Among 11 crystals that contain tungsten, which one has a maximum zone-centre phonon frequency without LO shift of 456 cm⁻¹, within 10 cm⁻¹? To answer this, we calculate the maximum zone-centre phonon frequency without LO shift with r2SCAN in GPAW 26.7.0, one candidate after another.

For each candidate, the mean nearest-neighbour distance has already been calculated. We collect these values here.

```
candidate   structure  mean nearest-neighbour distance (Å)
TaW              Cmmm                                2.779
ReW              Cmmm                                2.705
TaW3       Cu3Au type                                2.877
WGe2           I4/mmm                                2.671
AlNi2W        Heusler                                2.542
WSi2           P6_222                                2.566
WSiC2            P3m1                                1.935
PtW2         fluorite                                2.618
WS3         ReO3 type                                2.330
AlW              Cmmm                                2.691
WMo         CsCl type                                2.739
```

Earlier results for crystals that contain tungsten show a pattern. Those with a larger mean nearest-neighbour distance mostly have a lower maximum zone-centre phonon frequency without LO shift. This guides the choice of candidates.

1. The search starts with TaW, which gives 192 cm⁻¹.
2. Too low. We move to a smaller mean nearest-neighbour distance and select AlNi2W, with 2.542 Å. There the value is 313 cm⁻¹.
3. On a linear estimate, the target corresponds to a mean nearest-neighbour distance of about 2.262 Å. The nearest remaining candidate is WS3, with a mean nearest-neighbour distance of 2.330 Å. It yields 351 cm⁻¹.
4. The result lies below the target. We therefore turn to a crystal with a smaller mean nearest-neighbour distance: WSiC2, at 1.935 Å. Its value is 778 cm⁻¹.

This search closes without a result after four runs. Its guiding rule and the values found so far point to a mean nearest-neighbour distance above 1.935 Å and below 2.330 Å. No candidate left untried lies in that window. The best approach was 351 cm⁻¹, for WS3.